This section determines the biaxial strain in its plane for which the minimum direct gap of GaIn3Te4 (single layer) is 1.67 eV within 0.04 eV. All runs use HSE06@PBE in GPAW. The crystal structures had been relaxed with PBE before these calculations. Runs are available at 0, +1.5, +3 and +4.5 % and at no intermediate or further settings.

The first calculation is done at 0 % and gives 1.91 eV. With the first run at the edge of the range giving too high a value, the search could only move in one direction. +3 % was therefore used next and gave 1.42 eV.

A linear estimate from the last two results gives about +1.5 %. The closest setting that can be used is +1.5 %, and it gives 1.66 eV. This is within the tolerance, so the search ends after three runs.